# Searching among point defects in crystals that contain carbon for a given change in volume per atom

Our task is to find, among 10 point defects in crystals that contain carbon, a crystal whose change in volume per atom equals 2.0 % within 0.3 %. Calculations with PBEsol in Quantum ESPRESSO are carried out for one candidate at a time.

The distance to the site's neighbours of each candidate is known from earlier calculations and is listed in the following table.

```
candidate    crystal structure                      defect  mean distance to neighbours (Å)
HfMoC                     P31m   B-doped, cell of 27 atoms                            2.228
Hf2Ta2VC5                  R3m                       20% N                            2.259
Ti3Ta2Nb3C4               P3m1                    8.33% Cl                            2.330
Ti6CN5                    P2/m                     8.33% V                            2.095
Ge2PbC3                   P3m1   P-doped, cell of 24 atoms                            1.867
Hf4CN3                    R-3m   P-doped, cell of 32 atoms                            2.427
Ti3VC2N2                   R3m                       25% S                            2.492
Si4SnC5                     Cm   N-doped, cell of 30 atoms                            1.829
MnFeC2O6                   R-3  Ga-doped, cell of 40 atoms                            1.769
Hf2Ti3C2N3                  Cm                      25% Si                            2.402
```

Among point defects in crystals that contain carbon, a larger distance to the site's neighbours has mostly gone together with a larger change in volume per atom in earlier results. We use this tendency to choose among the candidates.

We begin with P-doped Ge2PbC3, for which the calculation gives −3.7 %. As the result is too low, we proceed to Ti3Ta2Nb3C4 with 8.33% Cl, whose distance to the site's neighbours of 2.330 Å is larger. The calculation gives 1.9 %. The value is within the tolerance of the target, and this crystal is the one sought.